Target: an electron affinity of 3.5 eV, within 0.1 eV. Candidates: 13 films with (100) faces. Method: RPBE in SIESTA, one candidate at a time. Structure relaxation was done with PBEsol prior to the calculations listed here.

Below is the band gap for each candidate. These values come from earlier calculations.

```
candidate        crystal structure             film  band gap (eV)
Mg5ZnO6(100)                  C2/m           12.7 Å           3.57
YSc2InN4(100)                I-4m2            4.6 Å           1.13
Al2GaN3(100)                Cmc2_1            9.4 Å           2.80
ZnCdHgTe3(100)                Imm2            4.5 Å           2.07
HfSnS4(100)                   P2_1           12.4 Å           0.60
Sr2MgB2O6(100)                C2/m            3.9 Å           3.07
AlGa2SbAs2(100)               Imm2            8.3 Å           0.82
Si2Ge3Sn(100)                I-4m2  6.1 Å, H-capped           1.18
YCrO3(100)                    Pnma           11.1 Å           0.58
Ga2O3(100)                    C2/m           11.9 Å           2.32
KAg2SbTe4(100)               I-42m            7.3 Å           0.47
GaInN2(100)                 Pmn2_1            5.0 Å           0.74
SiO2(100)                     P2_1            8.7 Å           5.48
```

The search relies on a rule for films with (100) faces. From earlier results, those with a larger band gap mostly show a smaller electron affinity. First we calculate YSc2InN4(100). The electron affinity is 2.0 eV. Below the target, so we move to a smaller band gap. YCrO3(100) has 0.58 eV and gives 3.2 eV. This falls short. The next candidate, KAg2SbTe4(100), has a smaller band gap of 0.47 eV. Its result is 3.5 eV. The search is complete. This is the crystal it was looking for.